## Effect of pressure on the change in volume per atom of Zn3Cd2Te4Se (R3m)

The target is a change in volume per atom of -1.504 % for Zn3Cd2Te4Se (R3m), within 0.200 %. To find the pressure that gives it, runs with PET-MAD-S 1.6+D3(BJ) in UPET 0.3.1 were made. At present, runs can be set up at 0.5, 1, 1.5 and 2 GPa only.

With the first setting, 1.5 GPa, the value is -2.946 %.

The result falls short of the target. To find which way to move, a second run is made at 1 GPa, with -2.015 %.

From a linear estimate through the last two runs, the target lies at about 0.73 GPa. The closest setting, 0.5 GPa, gives -1.038 %.

Neither 0.5 GPa nor 1 GPa comes within the tolerance, although their results enclose -1.504 % and no setting lies between them. Of the two, 0.5 GPa is closer, with -1.038 %. Interpolating linearly gives about 0.74 GPa as the point where -1.504 % would be reached.